Finding a crystal with a wanted effective electron mass among crystals that contain yttrium

Here we look for a crystal with an effective electron mass of 0.57 mₑ, within 0.01 mₑ, among 10 crystals that contain yttrium. One candidate at a time is calculated with PBE using SIESTA 5.4.2.

The table below collects the band gap for all candidates, known from earlier calculations.

```json
[
  {"candidate": "YScTa2O8 (I-4)", "band gap (eV)": 3.8},
  {"candidate": "YAl3F12 (Im-3m)", "band gap (eV)": 6.9},
  {"candidate": "Y3AlO6 (R3)", "band gap (eV)": 4.6},
  {"candidate": "YAl4N5 (R-3m)", "band gap (eV)": 0.4},
  {"candidate": "CsYSO (Pmm2)", "band gap (eV)": 1.5},
  {"candidate": "YAlO3 (Cm)", "band gap (eV)": 3.3},
  {"candidate": "Y2SiGeO7 (Cm)", "band gap (eV)": 4.3},
  {"candidate": "YSc5InN7 (Cm)", "band gap (eV)": 0.5},
  {"candidate": "YGaO3 (C2/m)", "band gap (eV)": 2.7},
  {"candidate": "RbYSeO (Pmm2)", "band gap (eV)": 0.8}
]
```

What do earlier results for crystals that contain yttrium tell us? Mostly, a larger band gap goes together with a larger effective electron mass, and we will let this guide the choice.

To start, we calculate Y2SiGeO7 and obtain 0.49 mₑ. This is too low, so a crystal with a larger band gap is taken next: Y3AlO6, with 4.6 eV. It gives 0.52 mₑ. That falls short, so the next candidate is YAl3F12, with a larger band gap of 6.9 eV. Its result is 0.57 mₑ. Here we have found the crystal we wanted, after three runs.